**Matching a set mean nearest-neighbour distance: survey of crystals of four elements**

We require a crystal, from 11 crystals of four elements, whose mean nearest-neighbour distance is 1.71 Å (tolerance 0.02 Å). Each candidate is calculated in turn with the unnamed code at the r2SCAN level.

The candidates and their known mean atomic masses are listed below.

```
candidate            mean atomic mass (u)
La3YAl4O12 (Im-3m)                  40.28
Al5GaAs3P3 (P3m1)                   43.53
GePbCO (P3m1)                       76.96
BaSrCd4P4 (C2/m)                    79.85
Be4CdSe2S3 (R3m)                    40.26
Sc2AsPO8 (I-4m2)                    26.98
ZnCu2PbS4 (I-4)                     65.99
MgCd2HgSe4 (I-42m)                  95.70
Ba2HfTaO6 (Fm-3m)                   73.01
Sc2In2As3N (I4/mmm)                 69.79
Ba2LaTaO6 (Fm-3m)                   69.05
```

Among crystals of four elements, a higher mean atomic mass has generally gone with a larger mean nearest-neighbour distance in earlier results, and the search is steered accordingly.

The first candidate is Ba2HfTaO6, with a mean nearest-neighbour distance of 2.22 Å.

The value exceeds the target. We therefore moved to Be4CdSe2S3, whose mean atomic mass is lower at 40.26 u, and obtained 2.16 Å.

Since the value is too high, the search moves to a lower mean atomic mass and takes Sc2AsPO8 (26.98 u), which yields 1.70 Å.

This crystal fits the target, and the search stops here.